### Tuning the uniaxial stress of AlSb (zinc blende) by strain along [110] under uniaxial stress

Using revPBE+D3 in SIESTA 5.4.2, I searched for the strain along [110] under uniaxial stress at which AlSb (zinc blende) has a uniaxial stress of 1.09 GPa, within 0.20 GPa. Calculations are possible at -3, -1.5, +1.5 and +3 % only, and at no other setting.

At −1.5 %, the first run gives −1.25 GPa.

So far the value is too low. Since more stretching needs more tensile stress, I moved to +1.5 %, which gives 1.19 GPa.

With this result the search is finished, after two runs in total.

From an interpolation between the runs, I estimate that exactly 1.09 GPa is reached near +1.38 %.